At what biaxial strain in the (0001) plane does the mean nearest-neighbour distance of YSc2InO6 (R3) reach 2.0728 Å, within 0.0009 Å? Calculations with LDA in Quantum ESPRESSO are used to answer this. Runs can be performed only at 0, +0.5, +1 and +1.5 %.

The first calculation, at 0 %, yields 2.0617 Å. Given that stretching a crystal usually moves its atoms apart, a value that is too low points towards +0.5 %. The run at that setting gives 2.0674 Å. A straight line through the last two runs reaches the target at about +0.97 %. The nearest available setting, +1 %, gives 2.0732 Å. The result meets the target within the tolerance, and the search stops here, after three runs.